Runs with PBE in VASP search for the share of P replaced by As that brings the band gap of Cs4Sb3P3 (Cm) to 0.43 eV, within 0.01 eV. Runs are possible only at 0, 33.3, 66.7 and 100 %.

The first run, at 33.3 %, gives 0.46 eV.

Too high so far. With a single point the direction is unknown, so 0 % is tried next, giving 0.51 eV.

By a linear estimate, the target lies near 53 %. The next run uses the nearest setting, 66.7 %, and returns 0.43 eV.

That is within the tolerance of the target, so the search ends.